Search among 8 crystals of space group P3_121 for a minimum direct gap of 3.433 eV, within 0.200 eV. Each candidate is calculated separately with PBE, using SIESTA 5.4.2. The candidates, with their known mean atomic mass:

| candidate | mean atomic mass (u) |
|---|---|
| Te | 127.60 |
| TiO2 | 26.62 |
| HgTe | 164.09 |
| Ga2O3 | 37.49 |
| SiO2 | 20.03 |
| CO2 | 14.67 |
| Al2O3 | 20.39 |
| B2O3 | 13.92 |

Earlier results for crystals of space group P3_121 show that those with a higher mean atomic mass mostly have a smaller minimum direct gap. This guides the choice of the next candidate. Ga2O3 is calculated first and gives 1.496 eV. The last result is too low, so the next candidate has a lower mean atomic mass: B2O3, with 13.92 u. It gives 6.530 eV. The linear estimate from the last two results is a mean atomic mass of about 28.42 u. The closest remaining candidate is TiO2, at 26.62 u, which gives 3.401 eV. The result is within the tolerance, so this is the crystal that was looked for.